The mean nearest-neighbour distance of WSe2 (P6_3/mmc) is to be brought to 2.509 Å, within 0.001 Å, by choosing the biaxial strain in the (0001) plane. Calculations use r2SCAN+D3(BJ)-ATM in the unnamed plane-wave code. Only the settings -3.6, -2.4, -1.2 and 0 % are available for calculation.

The first run, at 0 %, gives 2.530 Å. The last result was too high. The relevant physical fact is that stretching a crystal usually moves its atoms apart. Accordingly, −2.4 % was chosen next. This run gave 2.516 Å. Drawing a straight line through the last two runs gives about −3.6 %. At −3.6 %, the nearest available setting, the result is 2.509 Å. This result matches the target of 2.509 Å within the tolerance. The search ends here, after three runs.